A crystal with the wanted density among crystals of two elements

This search covers 14 crystals of two elements. The aim is a density of 3.17 g/cm³, within 0.30 g/cm³, calculated with PBE in the unnamed plane-wave code, one crystal after another. The mean atomic mass is already known for every candidate:

```
candidate,structure,mean atomic mass (u)
Nb2Cu,P6/mmm,83
Cd2Se,F-43m,101
ZnSe,P4_12_12,72
Cu5Pt2,F-43m,101
NaH,P-3m1,12
Bi2S,Cmmm,150
InP,P-3m1,73
PbO2,I-42m,80
TiTa4,P6/mmm,154
Si2O,Pmmm,24
LiY3,Fm-3m,68
MoS3,ReO3 type,48
Al2Pt,P4/mbm,83
AlH2,I4_1/amd,10
```

For crystals of two elements, earlier results link a higher mean atomic mass to a higher density in most cases. That guides which candidate comes next.

The calculation for Cd2Se, our first pick, gives 6.29 g/cm³. We need a lower value and turn to MoS3, with a lower mean atomic mass of 48 u. It returns 3.11 g/cm³. That matches 3.17 g/cm³, and the search ends with this crystal after two runs.